## Finding a target mean nearest-neighbour distance among crystals of space group Pmmm

This search goes through 16 crystals of space group Pmmm until one reaches a mean nearest-neighbour distance of 2.626 Å within 0.040 Å. Calculations use MACE-MPA-0 in MACE, one candidate at a time.

The mean atomic mass of each candidate is already known:

```
candidate   mean atomic mass (u)
Ti2ZnSi                     47.3
BaSrHfPbO6                  70.7
Ba3SrBiSb                  138.4
BaCaTiNbO6                  41.4
YInAsBr3                    86.4
TiVO4                       27.1
Co2NiIr                     92.2
CaCuTeO                     61.8
Co2PtRuSi8                  53.2
Pb4Se3S                    137.2
TiMoB4                      31.2
SrSiGePbO6                  49.2
Ca3PbSe4                    80.4
Mn2AlGa                     51.6
ZrTa7Si8                    98.9
Si3SnS8                     38.3
```

For crystals of space group Pmmm, earlier results link a higher mean atomic mass to a larger mean nearest-neighbour distance in most cases. This trend guides which candidate is tried next.

The first candidate is Pb4Se3S, with a mean nearest-neighbour distance of 3.071 Å.

That is too high, so a crystal with a lower mean atomic mass comes next: ZrTa7Si8, with a mean atomic mass of 98.9 u. It gives 2.590 Å.

This is the crystal the search was looking for.